The question for AlGaPN (R3m) is at which pressure its volume per atom reaches 14.8 Å³, within 0.1 Å³. We are answering it with PBEsol calculations in the unnamed code. We can carry out the calculations at 0, 2.5, 5 and 10 GPa, and at no other settings.

At 5 GPa, the starting point, the result is 14.5 Å³.

Our current value is too low, and pressure lowers the volume per atom. That tells us which side to search, so the next setting was 0 GPa, giving 15.1 Å³.

A linear estimate from the last two runs points to about 2.5 GPa. The nearest available setting is 2.5 GPa, and it gives 14.8 Å³.

That is within the tolerance, so the search ends here after three runs.